To find the pressure that brings the maximum zone-centre phonon frequency without LO shift of Ti2Si3C5 (P3m1) to 865 cm⁻¹ (tolerance 5 cm⁻¹), we ran a series of PBEsol calculations in the unnamed code. Only the settings 0, 5, 10 and 20 GPa are accessible in the present set of runs.

At 5 GPa, the initial calculation yields 874 cm⁻¹. To establish a direction after this too-high value, we calculated at 0 GPa, obtaining 850 cm⁻¹. The search ended without a match. Although the target of 865 cm⁻¹ falls between the results for 0 GPa and 5 GPa, which are adjacent settings, both lie outside the tolerance. Of the two, 5 GPa comes closest (874 cm⁻¹). A straight line between them reaches the target at roughly 3.1 GPa.